At which share of Ti replaced by Sr does the lattice parameter c of Ti (hcp) come to 4.624 Å, within 0.004 Å? Calculations with HSEsol in the unnamed plane-wave code are used to answer this. No runs can be made at settings other than 0, 2.08, 3.12 and 5.56 %.

The search begins at 5.56 %, which gives 4.667 Å. The first run used the setting at one end of the range. Its value was too high. Only settings on one side are left, so 2.08 % is next. It gives 4.601 Å.

A linear estimate based on the last two runs gives roughly 3.3 %. The next run uses 3.12 %, nearest to that, and yields 4.621 Å. The value falls inside the tolerance, which ends the search.